Question: which of 11 crystals of space group P4_2/mnm has a maximum lasting d-shell moment of 0.28 μB, within 0.07 μB? The maximum lasting d-shell moment is calculated for one candidate at a time with PBEsol+DMFT in w2dynamics. The crystal structures were relaxed beforehand with r2SCAN. The calculations assume a paramagnet at 600 K.

Known maximum instantaneous d-shell moment per candidate, taken from previous calculations:

| candidate | max. instantaneous moment of a d shell (μB) |
|---|---|
| Ta2NiO6 | 1.901 |
| NbNi4P2 | 1.745 |
| In3Fe | 1.830 |
| TiSe2 | 1.499 |
| Ta2PdO6 | 1.718 |
| Ta2CuO6 | 0.969 |
| VO2 | 1.574 |
| Rh2WO6 | 1.064 |
| V2WO6 | 2.153 |
| MoO2 | 2.124 |
| TiS2 | 1.462 |

The choice of candidate relies on earlier results for crystals of space group P4_2/mnm, in which a larger maximum instantaneous d-shell moment mostly came with a larger maximum lasting d-shell moment. First candidate: MoO2, with a maximum lasting d-shell moment of 1.63 μB. A smaller maximum instantaneous d-shell moment should lower the result. Candidate TiS2 (1.462 μB) gives 0.04 μB. A straight line through the last two results puts the target at a maximum instantaneous d-shell moment of about 1.562 μB. Nearest among those left: VO2 (1.574 μB), giving 0.66 μB. Linear estimate from the last two results: maximum instantaneous d-shell moment about 1.505 μB. Closest remaining candidate TiSe2 (1.499 μB) gives 0.06 μB. Search ended without a match after four runs. From the results so far and the search rule, the wanted crystal should have a maximum instantaneous d-shell moment between 1.499 μB and 1.574 μB, but no untried candidate falls in that range. Closest result: TiSe2, at 0.06 μB.